### Dependence of the band gap of ZnHgTeSe (P3m1) on the thickness of a film with (11-20) faces

For ZnHgTeSe (P3m1), the thickness of a film with (11-20) faces is varied until the calculated band gap equals 1.7 eV within 0.1 eV. All runs use HSE03 in VASP. All structures had first been relaxed using r2SCAN, and these calculations start from the relaxed geometries. Calculations are available only at the settings 6.5, 8.6, 10.8 and 12.9 Å.

The initial run is made at 10.8 Å and gives 1.4 eV. The value is below the target, and one result alone does not indicate the direction to go. A second run at 12.9 Å gives 1.3 eV. Since the previous step led away from the target, the next setting, 8.6 Å, lies on the opposite side. The result is 1.7 eV. That result is within the tolerance, and the search is complete after three runs.